The question was which of these 14 tin-doped crystals reaches a substitution energy of 5.148 eV, give or take 0.200 eV. I worked through them one by one with PET-OMAD-S in UPET 0.3.1. From earlier calculations, the distance to the site's neighbours of each candidate is already known:

| candidate | crystal structure | defect | mean distance to neighbours (Å) |
|---|---|---|---|
| Ta3NbC4 | Cmmm | Sn-doped, cell of 32 atoms | 2.250 |
| TiAlCu2 | Heusler | Sn-doped, cell of 32 atoms | 2.685 |
| PdSb | NiAs type | Sn-doped, cell of 32 atoms | 2.744 |
| In2SbAs | P-4m2 | Sn-doped, cell of 32 atoms | 2.742 |
| Cr2AlC | P6_3/mmc | Sn-doped, cell of 32 atoms | 2.771 |
| Ga2In3 | I4/mmm | Sn-doped, cell of 25 atoms | 3.310 |
| TiNbAl2Ru4 | R-3m | Sn-doped, cell of 32 atoms | 2.649 |
| Ti2GaN | P6_3/mmc | Sn-doped, cell of 32 atoms | 2.899 |
| Pd4Si3Ge | R3 | Sn-doped, cell of 32 atoms | 2.864 |
| LaPtSb | half-Heusler | Sn-doped, cell of 24 atoms | 2.911 |
| CoGe | P2_13 | Sn-doped, cell of 32 atoms | 2.699 |
| Ga | Cmce | Sn-doped, cell of 32 atoms | 2.826 |
| BaZrO3 | cubic perovskite | Sn-doped, cell of 40 atoms | 2.082 |
| SrAl2Si2 | P-3m1 | Sn-doped, cell of 30 atoms | 2.636 |

I chose with one rule in mind: for tin-doped crystals, earlier results show the distance to the site's neighbours and the substitution energy mostly move in opposite directions, so a larger distance to the site's neighbours points to a lower substitution energy.

First up was Sn-doped Ti2GaN, at 0.248 eV. As the last result was too low, the search moved to a smaller distance to the site's neighbours and took Sn-doped BaZrO3 (2.082 Å), giving 5.163 eV. So this is the crystal I was looking for, and I stopped after two runs.